Setting the minimum direct gap of SiC (wurtzite) by adjusting the thickness of a hydrogen-capped film with (10-10) faces

The minimum direct gap of SiC (wurtzite) depends on the thickness of a hydrogen-capped film with (10-10) faces, and the task is to find the setting at which it equals 3.144 eV within 0.010 eV. All calculations use PBE in CP2K. The crystal structures were not relaxed with the method used for the properties but, in a preceding step, with PBEsol. Runs can be carried out only at 8, 10.7, 13.3 and 16 Å, so the answer has to be found among these settings.

The first calculation, at 13.3 Å, gives 3.065 eV. The value lies below the target. Since one run alone does not indicate the direction to take, a second calculation is done at 16 Å, which gives 3.016 eV. This moved away from the target, and the search therefore turns to the other side, to 10.7 Å, where the result is 3.145 eV. The value now agrees with the target of 3.144 eV within the tolerance, and the search is complete after three runs.

The table below lists all of the runs described above, in the order in which they were carried out.

```
thickness (Å),minimum direct gap (eV)
13.3,3.065
16,3.016
10.7,3.145
```